## Comparing crystals of space group R-3 against a target band gap

Calculations with LDA, run in FLEUR MaX-R8.1, are made one candidate at a time to find which of 11 crystals of space group R-3 reaches a band gap of 4.096 eV, within 0.100 eV. Before these calculations, all structures were relaxed with PBE. Already available for all candidates is the mean atomic mass, shown in the table.

```
candidate  mean atomic mass (u)
AlGaSe3                   66.72
Sc3GaO6                   30.06
La2TiPbO6                 62.89
La2TiZnO6                 48.71
CaSnO3                    41.36
Sn                       118.71
CdSnO3                    55.82
Pr2TiAlO6                 45.27
MnCoO3                    32.37
Ge                        72.63
Li2TaNbO6                 38.37
```

The choice here is guided by earlier results for crystals of space group R-3: a higher mean atomic mass mostly comes with a smaller band gap.

The search begins with La2TiZnO6. Its band gap is 3.042 eV.

Since the value is too low, we turn to MnCoO3, with a lower mean atomic mass of 32.37 u. The result is 0.000 eV.

The rule of thumb did not hold for MnCoO3, whose result lies further from the target. The mean atomic mass alone does not decide the outcome, and the search continues. To bring the value up, the search moves to a lower mean atomic mass. With 30.06 u, Sc3GaO6 is chosen, and it gives 4.063 eV.

This crystal is the one that was looked for, and the search ends here.